Exercise: screening crystals that contain tungsten by volume per atom

Which of 13 crystals that contain tungsten has a volume per atom of 11.1 Å³, within 0.6 Å³? The volume per atom is calculated with PBE in VASP, one candidate at a time. We already know the mean atomic mass of all candidates:

| candidate | structure | mean atomic mass (u) |
|---|---|---|
| ZrHfW2S8 | C2/m | 74 |
| W3MoSi8 | P2/m | 73 |
| Ta3WO8 | Cmmm | 71 |
| Ru2W | P-3m1 | 129 |
| WP2 | Cmc2_1 | 82 |
| NbWMo2 | Cmmm | 117 |
| ZrAg2WS6 | R3 | 68 |
| Tl2WCl6 | Fm-3m | 89 |
| W2SiGeO8 | Pmmm | 50 |
| Li2AlInW4O16 | C2 | 48 |
| HfWO5 | Pmm2 | 63 |
| PtWS4 | I-4 | 85 |
| TaWO4 | Pmn2_1 | 71 |

We can be guided by a trend seen before in crystals that contain tungsten: those with a higher mean atomic mass mostly have a larger volume per atom.

We start with WP2. The calculation gives 14.9 Å³. We are above the target, so we move to ZrAg2WS6, with a lower mean atomic mass of 68 u. Its result is 20.9 Å³. The value for ZrAg2WS6 is further from the target than before. This shows that the mean atomic mass alone does not fix the result, and the search continues. Since the value is too high, we look for a lower mean atomic mass. Li2AlInW4O16, at 48 u, gives 11.3 Å³. The result fits the target of 11.1 Å³, so this is the crystal we wanted. In all, the search took three runs.